### Screening of crystals of space group Cm that contain phosphorus for a given effective electron mass

Target: effective electron mass of 0.11 mₑ (tolerance 0.01 mₑ). Candidates: 8 crystals of space group Cm that contain phosphorus. Method: PBEsol+D3(BJ), GPAW, one candidate per run. Structure relaxation was carried out with PBEsol prior to the calculations reported here. Table: band gap per candidate, from earlier calculations.

| candidate | band gap (eV) |
|---|---|
| AlGa2In2As4P | 0.454 |
| Al2In3As4P | 0.554 |
| Ga5SbAs2P2 | 0.546 |
| Al3Ga2InAs3P3 | 1.298 |
| Ga6SbAsP4 | 0.796 |
| AlGa2In2As2P3 | 0.873 |
| Ga5InAs3P3 | 0.693 |
| AlGa2In2As3P2 | 0.616 |

Trend used for selection, valid for crystals of space group Cm that contain phosphorus: a larger band gap usually goes with a larger effective electron mass, according to earlier results.

AlGa2In2As3P2 is calculated first. Result: 0.05 mₑ. Since the value is below the target, Al3Ga2InAs3P3 is chosen for its larger band gap (1.298 eV). Result: 0.11 mₑ. Search complete: this crystal meets 0.11 mₑ.